The question was at which thickness of a film with (010) faces the ionisation energy of Zn3HgS4 (Cm) reached 5.934 eV, within 0.010 eV. It was answered with PBE calculations in VASP. Runs were available for 3.9, 5.9, 7.9 and 9.8 Å, and only for these.

The first run, at 5.9 Å, gave 6.073 eV.

Since the result was too high and a single run gave no direction, a second run followed at 3.9 Å. The result was 6.184 eV.

The step had moved away from the target. The next run was therefore at 7.9 Å, on the other side, and gave 6.051 eV.

Moving in the same direction, the next run was at 9.8 Å, which gave 5.930 eV.

This was within the tolerance, and the search ended after four runs.

All runs are collected in the table below, in the sequence in which they were performed.

```
thickness (Å)  ionisation energy (eV)
5.9                             6.073
3.9                             6.184
7.9                             6.051
9.8                             5.930
```